For Ta3Nb5N8 (P3m1), the strain along [0001] under uniaxial stress is varied until the mean nearest-neighbour distance reaches 2.2325 Å within 0.0007 Å. Each run is an r2SCAN calculation in VASP. At present, the runs are limited to 0, +0.5, +1 and +1.5 %.

At 0 %, the starting run gives 2.2267 Å.

The value so far is too low. Since stretching a crystal usually moves its atoms apart, the next run uses +0.5 %, which gives 2.2302 Å.

Following a straight line through the last two points, the target should be reached near +0.83 %. At +1 %, the closest available setting, the result is 2.2337 Å.

No setting meets the tolerance. The target of 2.2325 Å lies between the results for +0.5 % and +1 %, which are neighbouring settings, but neither is close enough. The closer one is +1 %, with 2.2337 Å. A straight line between the two results reaches the target at about +0.83 %.